This search aimed to find, among 14 crystals of space group Cm, one whose effective electron mass came within 0.03 mₑ of 0.74 mₑ. Each candidate was calculated in turn with LAK using VASP. These calculations were based on structures that had earlier been relaxed with PBEsol. The minimum direct gap of each candidate was already known from earlier calculations and is listed below.

```
candidate    minimum direct gap (eV)
NaLi7O4                         5.32
K2Ge2I3Br3                      0.59
Si5Ge5PbC                       0.35
Cd4Hg3Te6Se                     0.47
Y2Sc2GaN5                       1.78
Al4GaBN6                        4.86
ZrSnPb2O6                       3.25
Ta2BiPTe4O4                     0.52
GaIn2P3                         1.78
Rb2Ge2I3Br3                     0.46
Cs2Ge2I3Br3                     0.52
Li7AgO4                         2.93
YAs3O8                          2.45
Y2HfGeO7                        4.93
```

Previous results for crystals of space group Cm indicated that the minimum direct gap and the effective electron mass mostly rose together, with a larger minimum direct gap usually meaning a larger effective electron mass. This informed the selection.

First, Y2HfGeO7 was calculated, with a result of 0.47 mₑ. To bring the value up, the search moved to a larger minimum direct gap: NaLi7O4, with 5.32 eV, gave 0.73 mₑ. This crystal met the target within the tolerance, which concluded the search after two runs.